Strain along [010] under uniaxial stress and the density of LuTaO4 (P2/c)

We search for the strain along [010] under uniaxial stress that brings the density of LuTaO4 (P2/c) to 9.794 g/cm³ within 0.005 g/cm³, using PBEsol in VASP 6.6.1. The setup permits calculations at 0, +0.5, +1 and +1.5 % and at no other settings.

The search begins at 0 %, which gives 9.851 g/cm³.

The current result is too high, and stretching a crystal usually lowers its density. The search therefore tries +1 % next and obtains 9.791 g/cm³.

The result lies within the tolerance, which ends the search after two runs.